Our target is a mean nearest-neighbour distance of 2.4275 Å for ZnHgSeS (R3m), with a tolerance of 0.0030 Å. The quantity to vary is the biaxial strain in the (0001) plane. Calculations are done with PBEsol in VASP 6.6.1. The calculations are limited to the settings -3, -1.5, 0, +1.5 and +3 %.

Step 1: run at +1.5 %. The value is 2.4566 Å.
The value so far is too high. We know that stretching a crystal usually moves its atoms apart. This tells us which side to search. The next setting is −1.5 %, and it gives 2.4255 Å.
The result agrees with the target 2.4275 Å within the tolerance. We stop after two runs.
For exactly 2.4275 Å, interpolation between the runs suggests about −1.31 %.